## Finding a suitable Young's modulus among crystals that contain carbon

Among 11 crystals that contain carbon, the aim was to find one with a Young's modulus of 469.4 GPa, within 10.0 GPa. Each candidate was calculated separately with PBEsol in the unnamed plane-wave code.

The table below lists the formation energy of each candidate, taken from earlier calculations.

```
candidate          formation energy (eV/atom)
Nb4VC2N3 (P-6m2)                       -0.877
Nb2VC3 (P-3m1)                         -0.563
Si13C (R3)                              0.049
Nb4Ru2CN (P-3m1)                       -0.501
NbWSiC (P3m1)                          -0.205
Si7Ge4C (Cm)                            0.179
Nb5C2N3 (P-6m2)                        -0.918
NbW2CN2 (Cm)                           -0.668
TaNbCN (P-6m2)                         -0.805
SiSn5C6 (P31m)                          0.602
ThYNi4B4C2 (Cmmm)                      -0.540
```

Earlier results showed a trend for crystals that contain carbon: those with a higher formation energy mostly had a lower Young's modulus. This guided which candidate was tried.

The search began with SiSn5C6. Its Young's modulus came out as 244.7 GPa. This was too low, so a crystal with a lower formation energy was chosen next: Si13C, whose formation energy was 0.049 eV/atom. It gave 168.0 GPa. Contrary to the rule of thumb, the result for Si13C was further from the target. So the formation energy was not all that counted, and I carried on with the search. Because the result was too low, the search turned to a lower formation energy. Nb4VC2N3, with a formation energy of -0.877 eV/atom, gave 453.1 GPa. Since the result was below the target, I moved to a lower formation energy and took Nb5C2N3 (-0.918 eV/atom). This gave 473.4 GPa. Nb5C2N3 met the target with 473.4 GPa, after four runs.